Using PBEsol in VASP, we calculate the mean nearest-neighbour distance of 9 crystals of four elements one by one until one comes within 0.010 Å of 2.562 Å.

We already have the mean atomic mass for each candidate, so we list it here:

```
candidate           mean atomic mass (u)
Rb2InAgF6 (Fm-3m)                     51
KNiAgP2 (I-4m2)                       54
HfSi2Ge2C (P3m1)                      65
NiCuIrRu (P4mm)                      104
Zn4Hg4Te5S3 (P3m1)                   112
LiSbSeO (R3m)                         56
Zn2Cd2SeS3 (Cm)                       66
ErYCdAg (F-43m)                      119
HfMoCN (I-4m2)                        75
```

Among crystals of four elements, a higher mean atomic mass has mostly gone together with a larger mean nearest-neighbour distance in earlier results, which helps guide the choice here.

We start with HfSi2Ge2C, which gives 2.207 Å. Since that falls short, we go for a higher mean atomic mass. NiCuIrRu, with a mean atomic mass of 104 u, gives 2.529 Å. A straight line through the last two results puts the target at a mean atomic mass of about 108 u. Of the candidates left, Zn4Hg4Te5S3 comes nearest (112 u), and it gives 2.557 Å. This crystal meets the target of 2.562 Å within the tolerance, and the search ends.